Band gap of GaInCu2O4 (C2/m) as a function of pressure

The pressure required for GaInCu2O4 (C2/m) to have a band gap of 0.964 eV, within a tolerance of 0.010 eV, is found through a series of r2SCAN calculations in the unnamed code. Calculations are available only at the settings 0, 2.5, 5 and 7.5 GPa.

The search begins at 0 GPa, where the result is 0.829 eV. The value from the first run, made at the end of the available range, is too low. The search accordingly moves to the settings that remain on one side, beginning with 5 GPa, which gives 0.962 eV. The result therefore matches the target of 0.964 eV within the tolerance, and no further runs are needed.